We determine the biaxial strain in the (0001) plane for which the band gap of GaIn2N3 (P3m1) comes to 0.33 eV, within 0.01 eV, by a sequence of calculations with r2SCAN in VASP. The structures used here are those obtained earlier by relaxation with PBEsol. At settings other than -4.5, -3, -1.5 and 0 %, no runs could be done.

The first run, at 0 %, gives 0.37 eV.

The value from the first run is too high, and that run used the extreme setting. Accordingly, the search continues on the one remaining side with -3 %, which gives 0.26 eV.

By a linear estimate based on the last two runs, the target lies at about -1.1 %. The next run is therefore at -1.5 %, with the result 0.33 eV.

This result is close enough to the target of 0.33 eV, so the search stops here, after three runs in total.